## Search over strain along [11-20] under uniaxial stress for a target density of ZnGeO3 (R3c)

It is to be determined at which strain along [11-20] under uniaxial stress the density of ZnGeO3 (R3c) is 6.714 g/cm³, with a tolerance of 0.005 g/cm³. LDA calculations in CP2K 2026.2 are used for this. For this question, results can be obtained at -2, -1, 0, +1 and +2 % only.

A first run was made at +2 %, giving 6.609 g/cm³. Because stretching a crystal usually lowers its density, a value that is too low indicates on which side the next setting should lie. The run is therefore made with 0 %. It gives 6.666 g/cm³.

According to a straight line through the last two points, the target lies at about -1.7 %. A run at the nearest setting, -2 %, yielded 6.717 g/cm³. This agrees with the target of 6.714 g/cm³ within the tolerance. The search is therefore completed, after three runs.